We ask at which share of Hg replaced by Pb the volume per atom of HgSe (zinc blende) reaches 34.6 Å³, within 0.5 Å³, and answer this with r2SCAN calculations in GPAW 26.7.0. Calculations are available only at the following settings: 0, 25, 50, 75 and 100 %.

A first calculation at 0 % gives a value of 29.8 Å³. Starting from an end setting, the search obtained a value below the target, so only settings on the opposite side remain under consideration. Of these, 50 % is taken next and gives 34.6 Å³. The value falls within the tolerance, and the search stops here, having used two runs.